Which of the crystals that contain lead has the wanted formation energy

Goal: a formation energy of -1.274 eV/atom, to within 0.060 eV/atom. The candidates are 13 crystals that contain lead. rVV10 calculations in the unnamed code are run for one at a time. For every candidate, the mean atomic mass is known in advance:

| candidate | mean atomic mass (u) |
|---|---|
| GePbSe2 (P-6m2) | 109 |
| HgPbS2 (P3m1) | 118 |
| ZnPb3O4 (P4/mmm) | 94 |
| HfPdPbO4 (I4mm) | 79 |
| SnPbCl4 (P4/nmm) | 78 |
| SnPbBr4 (P4/nmm) | 108 |
| Pb2SO (P-4m2) | 116 |
| ScPbPI2 (P-6m2) | 107 |
| Pb3SeO6 (Cmcm) | 80 |
| Mg5CdPb6O12 (I4mm) | 70 |
| ZnPbTe2 (P6_3mc) | 132 |
| SnPbF4 (P4/nmm) | 67 |
| TiRuPb2O6 (P4/mmm) | 66 |

Among crystals that contain lead, a higher mean atomic mass mostly goes with a higher formation energy. Earlier results show this. We use it to pick the next candidate.

Candidate one is Mg5CdPb6O12. Its calculated formation energy is -1.673 eV/atom. Too low. We move to a higher mean atomic mass and pick Pb3SeO6 (80 u). The result is -1.086 eV/atom. Next comes a linear estimate: a mean atomic mass of about 77 u. That points to SnPbCl4, whose mean atomic mass is 78 u. It gives -1.203 eV/atom. The search ends here without a match. From the results so far and the rule behind the search, the wanted crystal should have a mean atomic mass between 70 u and 78 u. None of the untried candidates falls in that range. The closest result came from SnPbCl4, at -1.203 eV/atom.